### Finding the biaxial strain in the (001) plane that gives Sn3Se2S4 (Cm) the wanted density

This page tracks a search: what biaxial strain in the (001) plane brings the density of Sn3Se2S4 (Cm) to 4.97 g/cm³, to within 0.01 g/cm³? The calculations use r2SCAN+D3(BJ) in VASP. We can run the calculations only at -2.25, -1.5, -0.75 and 0 %.

Starting at 0 %, we obtain 4.93 g/cm³. So far the result is too low. We know that stretching a crystal usually lowers its density, so the next run uses -0.75 % and gives 4.97 g/cm³. The result falls within the tolerance, and we stop after two runs.